**Determination of the biaxial strain in the (010) plane required for a target density in Al3Ga3AsN5 (Cm)**

The density of Al3Ga3AsN5 (Cm) was calculated with UPET at the PET-OMat-S level for several values of the biaxial strain in the (010) plane, until a value of 4.585 g/cm³ was reached within 0.010 g/cm³. Only the settings -2, -1, 0, +1 and +2 % could be sampled in the calculations.

The first calculation, performed at 0 %, yielded 4.717 g/cm³. The value obtained so far was too high. Since stretching a crystal usually lowers its density, the search moved to +1 %, which gave 4.654 g/cm³.

A linear estimate based on the last two results places the target near +2.1 %. The closest available setting is +2 %, at which 4.588 g/cm³ was obtained. With this value, the target is reproduced within the tolerance, and the search was terminated.

The table below gives all of the preceding runs, arranged in the order of their execution.

```json
[
  {"strain (%)": 0, "density (g/cm³)": 4.717},
  {"strain (%)": 1, "density (g/cm³)": 4.654},
  {"strain (%)": 2, "density (g/cm³)": 4.588}
]
```